We search for the strain along [100] under uniaxial stress at which the volume per atom of Zn4Cu (C2/m) reaches 14.071 Å³ within 0.008 Å³, using MACE-MPA-0 calculations in MACE. The available settings are limited to 0, +1, +2 and +3 %.

Our starting point is 0 %, with a result of 13.967 Å³. The current value is too low. Since stretching a crystal usually gives it more volume, the next run uses +2 % and gives 14.068 Å³. This lies within the tolerance of the target, and the search ends here.